At what biaxial strain in the (001) plane does GeO2 (C2/c) have a minimum direct gap of 3.35 eV, to within 0.01 eV? I find out with calculations in GPAW 26.7.0, using PBEsol. The structures used here had been relaxed beforehand with PBE, not with the method of the calculations themselves. For this question I am restricted to runs at -0.8, 0, +0.8 and +1.6 %.

At 0 % the result is 3.38 eV.

That is too high, and one run does not show which way to go, so I make a second run at +1.6 %. It gives 3.30 eV.

A straight line through the last two runs reaches the target at about +0.60 %. The nearest setting available is +0.8 %, which gives 3.35 eV.

This meets the target of 3.35 eV within the tolerance, so no further run is needed.